The mean nearest-neighbour distance of MgGeBiP (R3m) depends on the pressure. Using revPBE in SIESTA, we search for the setting that brings it to 2.5515 Å, within 0.0100 Å. Each run must use one of the following settings: 0, 2, 4 and 8 GPa.

The first run, at 0 GPa, gives 2.6441 Å. Because the current value is too high and pressure usually brings the atoms closer together, the setting is moved accordingly. The run at 4 GPa gives 2.5837 Å. From the last two runs, a linear estimate gives about 6.1 GPa. The next run is made at 8 GPa, the setting closest to it, with the result 2.5297 Å. No available setting meets the tolerance. The target of 2.5515 Å falls between the results for the neighbouring settings 4 GPa and 8 GPa, and the closest result is that of 8 GPa, namely 2.5297 Å. Linear interpolation between the two places the target at about 6.4 GPa.

The runs described in this section are listed below in chronological order.

| pressure (GPa) | mean nearest-neighbour distance (Å) |
|---|---|
| 0 | 2.6441 |
| 4 | 2.5837 |
| 8 | 2.5297 |